Which of 8 films with (0001) faces has a surface energy of 1.50 J/m², within 0.07 J/m²? To answer this, the surface energy is calculated for one candidate at a time with PET-MAD-S 1.6+D3(BJ) in UPET 0.3.1.

Previous calculations give the mean nearest-neighbour distance for each of the candidates. These values are set out in the table that follows.

```
candidate    crystal structure    film  mean nearest-neighbour distance (Å)
Al2O3(0001)               R-3c  17.5 Å                                 1.82
B6P(0001)                 R-3m   7.9 Å                                 1.72
Rh2O3(0001)               R-3c   4.6 Å                                 1.92
Ge3N4(0001)             P6_3/m   4.6 Å                                 1.78
LuF3(0001)               P-3c1   6.8 Å                                 2.23
In2S3(0001)               R-3c   8.7 Å                                 2.57
MoSn2(0001)             P6_222  12.3 Å                                 2.79
Sc2O3(0001)              P-3m1   5.5 Å                                 2.11
```

For films with (0001) faces, previous results indicate that the mean nearest-neighbour distance and the surface energy tend to move in opposite directions, a larger mean nearest-neighbour distance mostly accompanying a lower surface energy. The next candidate is chosen with this in mind.

For In2S3(0001), the first candidate, the surface energy comes out at 0.26 J/m².

The result is below the target, which points to a crystal with a smaller mean nearest-neighbour distance. Sc2O3(0001), whose mean nearest-neighbour distance is 2.11 Å, gives 0.88 J/m².

That falls short, so the next candidate is Al2O3(0001), with a smaller mean nearest-neighbour distance of 1.82 Å. The calculation gives 2.12 J/m².

On a straight line through the two latest results, the target corresponds to a mean nearest-neighbour distance of about 1.96 Å. Among the remaining candidates Rh2O3(0001) is nearest, with 1.92 Å. Its value is 1.88 J/m².

Summary of the unsuccessful search: according to the rule used and the results to date, the required mean nearest-neighbour distance lies between 1.92 Å and 2.11 Å. No candidate left untried falls in that range. Closest value: 1.88 J/m², obtained for Rh2O3(0001).